Task: find the share of S replaced by Se at which the lattice parameter b of HfSnS4 (P3m1) reaches 3.6248 Å within 0.0070 Å, using MACE-MPA-0+D3(BJ) calculations in MACE 0.3.16. Runs are possible only at 0, 37.5, 50, 87.5 and 100 %.

A first run at 37.5 % yields 3.6688 Å.

Too high, so a probe at 87.5 % follows and gives 3.7442 Å.

The last two runs, joined by a straight line, point to about 8 %. At 0 %, the closest available, the result is 3.6263 Å.

This lies within the tolerance. Done after three runs.

The runs are listed below in the order in which they were made.

| share replaced (%) | b (Å) |
|---|---|
| 37.5 | 3.6688 |
| 87.5 | 3.7442 |
| 0 | 3.6263 |